Looking among crystals that contain niobium for a set volume per atom

Which of 10 crystals that contain niobium has a volume per atom of 15.3 Å³, to within 0.3 Å³? The volume per atom is calculated with PBE+D3(BJ) in the unnamed code, one candidate at a time.

The table lists the mean atomic mass of each candidate, which is already known.

| candidate | structure | mean atomic mass (u) |
|---|---|---|
| LiNbO3 | R3c | 29.57 |
| NbSi2 | P6_222 | 49.69 |
| NbAs | I4_1md | 83.91 |
| NaSrHfNbO6 | F-43m | 47.80 |
| SrHfNbO6 | F-43m | 50.56 |
| Nb3Sn | Pm-3n | 99.36 |
| NbP | I4_1md | 61.94 |
| NbH2 | CdI2 type | 31.64 |
| KSrHfNbO6 | F-43m | 49.41 |
| LiNbO3 | R-3 | 29.57 |

Earlier results for crystals that contain niobium show that those with a higher mean atomic mass mostly have a larger volume per atom. This guides the choice here, though the rule is drawn from crystals that contain niobium only. Starting with LiNbO3 (R-3), the result is 11.1 Å³. The result falls short. Choosing a higher mean atomic mass leads to SrHfNbO6 (50.56 u), which gives 14.7 Å³. Since the value is too low, NbP is chosen for its higher mean atomic mass of 61.94 u. Its result is 15.5 Å³. That result meets the target of 15.3 Å³, and the search stops after three runs.